We look among 11 films that contain arsenic for one with an ionisation energy of 7.685 eV, to within 0.200 eV. Each candidate is calculated separately with r2SCAN in VASP. For each candidate we already have the band gap from previous calculations, as listed here:

```
candidate           crystal structure    film  band gap (eV)
BeSnAs2(110)                    I-42d  15.8 Å          0.593
Al4AsP3(010)                       Cm   7.9 Å          1.695
Ga2In3As3P2(11-20)                R3m   6.2 Å          0.745
CsCd4As3(11-20)                  R-3m   4.5 Å          1.396
PdAsSe(110)                     P2_13   4.3 Å          0.180
GaIn2SbAs2(100)                  Imm2   6.5 Å          0.625
Al4GaAsP4(010)                     Cm   3.9 Å          2.485
Al3AsP2(010)                     Imm2  17.6 Å          1.334
YAsO4(001)                     I4_1/a  11.1 Å          4.543
Zn2CuAs2O8(001)                   P-1  18.8 Å          1.533
Cs4CdAsP(11-20)                   R3m   6.2 Å          0.692
```

Among films that contain arsenic, a larger band gap has mostly gone with a higher ionisation energy in earlier results, and this guides which candidate to try next.

1. First up is GaIn2SbAs2(100), with a calculated ionisation energy of 5.096 eV.
2. That is below the target, so the next candidate should have a larger band gap: Al4GaAsP4(010), whose band gap is 2.485 eV. It gives 6.130 eV.
3. To bring the value up toward the target, we try a larger band gap. YAsO4(001), at 4.543 eV, gives 7.698 eV.

This crystal meets the target of 7.685 eV within the tolerance, so it is the one we were looking for, found after three runs.